The task was to determine at which biaxial strain in the (0001) plane Zr2Ti5C3N4 (R3m) has a volume per atom of 10.408 Å³ to within 0.030 Å³. I answered it with r2SCAN runs in VASP 6.6.1. The available settings are limited to -1.2, 0, +1.2 and +2.4 %, and I have no runs at any other value.

At 0 %, the first result was 10.598 Å³. The value so far is too high. Since stretching a crystal usually gives it more volume, I moved to -1.2 %, which gave 10.420 Å³. The result lies within the tolerance of the target, so no further runs are needed.